Using G0W0@PBEsol in VASP 6.6.1, we search for the biaxial strain in the (001) plane that gives Hf2SiGeO8 (P-4m2) a minimum direct gap of 5.35 eV, within a tolerance of 0.01 eV. The crystal structures had been relaxed beforehand, using PBEsol. Keep in mind that the runs are limited to 0, +0.5, +1 and +1.5 %.

Starting at 0 %, we obtain 5.42 eV.

We started at the edge of the range and landed too high. From here the search can only go one way, so we try +1 %. This gives 5.35 eV.

That is within the tolerance, so the search ends here after two runs.